Target: a change in volume per atom of -1.7 % ± 0.1 % for C (diamond), by adjusting the pressure. Calculations: LCBOP, LAMMPS. Runs are only possible at the settings 4, 8, 12 and 16 GPa.

We start at 4 GPa and obtain -0.9 %. 8 GPa is tried next and gives -1.7 %. It was the only direction left, because the first run used an extreme setting and its value was too high. This is within the tolerance, so the search ends.